## Ge3N4 (P6_3/m): choice of strain along [0001] under uniaxial stress for a target band gap

For Ge3N4 (P6_3/m), the strain along [0001] under uniaxial stress is varied until the band gap comes within 0.010 eV of 1.792 eV. All runs use BLYP+D3 in SIESTA 5.4.2. Before these calculations, each structure had been relaxed with PBE. The choice of setting is limited to -2, -1, 0, +1 and +2 %.

First run: 1.852 eV at 0 %. The value is above the target. A second run at −1 % is needed to find the direction. It gives 1.879 eV. The last two points, joined by a straight line, meet the target at about +2.2 %. The closest setting on offer is +2 %. There the value is 1.694 eV. Since the target falls between the values at 0 % and +2 %, the next setting is +1 %. It gives 1.794 eV. This is within the tolerance of the target. The search ends.